Searching over the thickness of a film with (110) faces to reach a target minimum direct gap for PbTe (rock salt)

Our goal was a minimum direct gap of 1.8 eV, within 0.1 eV, for PbTe (rock salt). The question was which thickness of a film with (110) faces gave this, and we found out by calculation with HSE06 in the unnamed code. Before these calculations, the crystal structures had been relaxed with LDA. We could only run calculations at 4.5, 9, 13.5 and 18.1 Å, so we limited the search to these settings.

Our first run was at 18.1 Å. It gave 1.1 eV. We had started at one end of the range, and the result there was already too low. Because no setting lay further out on that side, the search could only continue in the other direction. The next run used 13.5 Å and returned 1.2 eV. The value moved toward the target but did not reach it. We went further to 4.5 Å, which gave 1.7 eV. That result fell within the tolerance of the target, and we ended the search after three runs.